## Finding the biaxial strain in the (0001) plane that gives GeBi2I2 (R-3m) a chosen density

The question is what biaxial strain in the (0001) plane brings the density of GeBi2I2 (R-3m) to 7.490 g/cm³, give or take 0.020 g/cm³. It is settled by PBE+D3(BJ) calculations in CP2K. The available settings are -2.4, -1.2, 0, +1.2 and +2.4 %, and no others.

The search begins at 0 %, which gives 7.267 g/cm³. -2.4 % is tried next because the value so far is too low and stretching a crystal usually lowers its density. The result is 7.485 g/cm³. The result is within the tolerance. The search is complete after two runs.